Target: a volume per atom of 28.15 Å³ for SiSn (wurtzite), within 0.05 Å³. I vary the biaxial strain in the (0001) plane and calculate with r2SCAN, using GPAW. My choice is limited to 0, +0.75, +1.5 and +2.25 %.

Starting point +0.75 %. Result: 27.47 Å³. So far the result is too low. I know that stretching a crystal usually gives it more volume. That points to +2.25 %, and there I got 28.17 Å³. This result is within the tolerance, so no further runs are needed. Interpolating between runs, I expect exactly 28.15 Å³ at about +2.207 %.